Goal: find the share of Ge replaced by C at which the volume per atom of Si4Ge5Sn (Imm2) reaches 14.727 Å³, within 0.600 Å³. Calculations with PET-OMAD-S in UPET answer this. Possible settings: 0, 40, 60, 80 and 100 % only.

First run at 80 % gives 13.010 Å³. Too low, with no direction known from one run. Second run at 40 %: 17.200 Å³. The last two runs give a linear estimate of about 64 %. Nearest available: 60 %, with 14.915 Å³. The search ends with this run, as the result lies within the tolerance.